Here the question is which of 9 crystals that contain platinum gives a minimum direct gap of 0.796 eV. A deviation of 0.050 eV is allowed. The minimum direct gap is calculated candidate by candidate, using LDA in Quantum ESPRESSO. The crystal structures were relaxed beforehand with PBEsol. The table lists the mean atomic mass of each candidate. These values are already known.

| candidate | mean atomic mass (u) |
|---|---|
| K2PtCl6 (Fm-3m) | 54 |
| Rb4PdPtC4 (P-3m1) | 69 |
| K2PtBr6 (P4/mnc) | 84 |
| Li8PtO6 (R-3) | 23 |
| Na2PtCl6 (Fm-3m) | 50 |
| PtI2 (P2_1/c) | 150 |
| PdPtSe4 (P2_1/c) | 103 |
| CdPtF6 (R-3) | 53 |
| K2PtCl6 (P4/mnc) | 54 |

Earlier results cover crystals that contain platinum. In them, the minimum direct gap is mostly smaller where the mean atomic mass is higher. This helps decide which candidate to try. First comes Na2PtCl6. Its result is 1.466 eV. That is too high. So the next crystal should have a higher mean atomic mass. The choice is PdPtSe4, with a mean atomic mass of 103 u. It gives 0.477 eV. A straight line through the last two results puts the target at a mean atomic mass of about 86 u. Among the crystals left, K2PtBr6 comes nearest, at 84 u. It gives 1.287 eV. The search ends here without a match. The results so far and the guiding rule place the wanted mean atomic mass between 84 u and 103 u. No untried candidate falls in that range. The closest result came from PdPtSe4, with 0.477 eV.